Among 12 crystals of space group P-4m2, we look for one with an elastic constant C11 of 171.8 GPa within 10.0 GPa. The elastic constant C11 is calculated for one candidate at a time with SevenNet-l3i5 in SevenNet.

The table below gives the mean nearest-neighbour distance of each candidate. All values come from earlier calculations.

<table>
<tr><th>candidate</th><th>mean nearest-neighbour distance (Å)</th></tr>
<tr><td>AlGa3Sb2As2</td><td>2.573</td></tr>
<tr><td>Zr3Ti3In2C2</td><td>2.364</td></tr>
<tr><td>Ga2SbAs</td><td>2.557</td></tr>
<tr><td>GeSnC14</td><td>1.670</td></tr>
<tr><td>SiGe2Pb</td><td>2.527</td></tr>
<tr><td>GaTlSb2</td><td>2.772</td></tr>
<tr><td>Al4AsP3</td><td>2.391</td></tr>
<tr><td>GeSn2C</td><td>2.373</td></tr>
<tr><td>CoNi3PdPt3</td><td>2.565</td></tr>
<tr><td>NbSiC2</td><td>1.964</td></tr>
<tr><td>AlGa3As2P2</td><td>2.421</td></tr>
<tr><td>In2AsN</td><td>2.339</td></tr>
</table>

For crystals of space group P-4m2, earlier results link the mean nearest-neighbour distance to the elastic constant C11. Those with a larger mean nearest-neighbour distance mostly have a lower elastic constant C11. The search makes use of this trend.

For CoNi3PdPt3, the first candidate, the elastic constant C11 is 319.2 GPa.

Since the value is too high, GaTlSb2 is taken next for its larger mean nearest-neighbour distance of 2.772 Å. The result is 53.7 GPa.

From a straight line through the last two results, the target lies at a mean nearest-neighbour distance of about 2.680 Å. The next candidate is AlGa3Sb2As2, with 2.573 Å. Its result is 84.5 GPa.

The search ended without a match after three runs. Based on the results so far and the search rule, the sought crystal should have a mean nearest-neighbour distance between 2.565 Å and 2.573 Å. None of the untried candidates falls in this range. The closest result was that of AlGa3Sb2As2, with 84.5 GPa.